## Target lattice parameter c of W2Te2SeS (P3m1): scan over pressure

At which pressure does the lattice parameter c of W2Te2SeS (P3m1) come to 13.35 Å, within 0.02 Å? Runs with r2SCAN+rVV10 in VASP were made to find out. The set of settings was fixed in advance at 0, 0.5, 1 and 2 GPa, so runs could be made at these values only.

The first run, at 0 GPa, gave 13.47 Å.

The value so far was too high. Since pressure usually shortens the lattice parameters, the next run used 0.5 GPa, which gave 13.36 Å. This was close enough to 13.35 Å, and the search was closed after two runs.